We search 11 crystals that contain lanthanum for one with a minimum direct gap of 7.93 eV, within 0.20 eV. Each candidate is calculated separately with r2SCAN0 in VASP. Geometries were taken from an earlier relaxation with PBEsol.

Each candidate's mean atomic mass is given here:

| candidate | structure | mean atomic mass (u) |
|---|---|---|
| NaLaSn2O6 | P4/mmm | 49.53 |
| La2ZnSnO6 | R-3 | 55.79 |
| LaScSi2O7 | C2 | 32.00 |
| NaLaHf2O6 | P4/mmm | 61.49 |
| SrLa2TiO6 | R32 | 50.93 |
| LaLuAl2O6 | R32 | 46.38 |
| LaNbO4 | P-4m2 | 49.30 |
| RbLaMg4As4 | P2/m | 62.13 |
| LaY3N4 | Cmmm | 57.71 |
| LaYAl2O6 | R32 | 37.78 |
| LaAl2InO6 | R32 | 40.37 |

For crystals that contain lanthanum, those with a higher mean atomic mass mostly have a smaller minimum direct gap. We use this to choose the next candidate. For La2ZnSnO6, the first candidate, the minimum direct gap is 6.02 eV. The value is below the target. We move to a lower mean atomic mass and try LaLuAl2O6 (46.38 u), which gives 7.88 eV. That matches 7.93 eV. The search ends after two runs.